# Search for the biaxial strain in the (001) plane at which Zr4CN3 (Cmmm) reaches a set mean nearest-neighbour distance

Using VASP 6.6.1 with PBE, I determine at which biaxial strain in the (001) plane the mean nearest-neighbour distance of Zr4CN3 (Cmmm) is 2.317 Å, to within 0.001 Å. I can run the calculations only at the following settings: -0.75, 0, +0.75 and +1.5 %.

The first run, at 0 %, gives 2.304 Å.

The last run left the value too low. Given that stretching a crystal usually moves its atoms apart, the next setting should be +1.5 %. With it I get 2.317 Å. This is close enough to 2.317 Å, so no further run is needed.